For SiGeSn2 (P-4m2), which strain along [001] under uniaxial stress gives a volume per atom of 28.027 Å³, to within 0.020 Å³? Calculations with PBEsol, run in Quantum ESPRESSO, will tell us. Calculations are possible at 0, +1, +2 and +3 %, but not at any setting in between.

At 0 %, the first calculation gives 27.725 Å³. At this stage the value is too low. We know that stretching a crystal usually gives it more volume, so we move to +1 % and obtain 27.791 Å³. Not far enough yet, so the next run goes further, to +2 %. The result is 27.931 Å³. From a straight line through the two most recent points, the target lies near +2.7 %. At +3 %, the nearest available setting, the result is 28.027 Å³. This is within the tolerance, so the search stops here.